### Exercise: the density of CdCu2SiSe2S2 (Fmm2) as a function of the pressure

The task in this exercise is to find the pressure that brings the density of CdCu2SiSe2S2 (Fmm2) to 5.15 g/cm³, to within 0.01 g/cm³, using PBEsol+D3 as implemented in SIESTA. Calculations are available only at the following settings: 0, 0.5, 1 and 2 GPa.

The first run, at 1 GPa, gives 5.12 g/cm³.

So far the result is too low. We know that pressure raises the density. Following that, the next run uses 2 GPa and yields 5.17 g/cm³.

No setting meets the target of 5.15 g/cm³. Its value falls between the results for 1 GPa and 2 GPa, which are neighbours, but both miss it. Of the two, 2 GPa comes closest at 5.17 g/cm³, and linear interpolation places the target at about 1.60 GPa.